Aim: among 14 crystals of space group Cmm2, find one with a mean nearest-neighbour distance of 2.5661 Å, within 0.0300 Å. Candidates are calculated one by one with PET-OMat-S in UPET.

Listed below, the mean atomic mass of every candidate, known beforehand.

```
candidate,mean atomic mass (u)
Mg3Zn3Cd2Se8,70.4
Nb2IrWO8,57.5
NbMo,94.4
Al5Cu4Ir3,80.5
Nb2MoO8,37.3
Ca3CdI2N2,64.3
Al2In2Bi2AsP,100.9
NbCu3Te2S2,75.4
TaNbAlMo3,98.1
TiW,115.9
Zn2Hg3Pb3Se8,124.1
TaFeO4,50.1
Nb3W4Mo,138.8
Al2In2Sb3As,90.5
```

Earlier results for crystals of space group Cmm2 show that a higher mean atomic mass mostly goes with a larger mean nearest-neighbour distance. This guides the choice of the next candidate. First candidate: Nb3W4Mo, with a mean nearest-neighbour distance of 2.7538 Å. A lower mean atomic mass should lower the result. Candidate Zn2Hg3Pb3Se8 (124.1 u) gives 2.6432 Å. Linear estimate from the last two results: mean atomic mass about 113.9 u. Closest remaining candidate TiW (115.9 u) gives 2.7306 Å. TiW does not follow the rule of thumb: its result is further from the target. Other factors besides the mean atomic mass play a part. Since the value is above the target, Al2In2Bi2AsP follows, with its lower mean atomic mass of 100.9 u. It gives 2.5918 Å. This crystal is the one sought. Search complete.